# Notes on strain along [100] under uniaxial stress and the target band gap of LiCr4BiO8 (I-4m2)

Target: a band gap of 0.962 eV for LiCr4BiO8 (I-4m2), within 0.020 eV. To get there, the strain along [100] under uniaxial stress is changed and each run is calculated in VASP with PBEsol. The available settings are 0, +1.2, +2.4 and +3.6 %, and no others can be run.

The first setting tried is 0 %, which gives 1.131 eV.

With the first run at the end of the range and the result too high, the search can only go one way. +2.4 % comes next and gives 0.926 eV.

The target lies between the results at 0 % and +2.4 %, so +1.2 % is next. It gives 1.021 eV.

Neighbouring settings +1.2 % and +2.4 % bracket 0.962 eV, and neither result is within the tolerance. So no setting is found. +2.4 % comes closest with 0.926 eV. Interpolating linearly gives about +1.9 % for the target.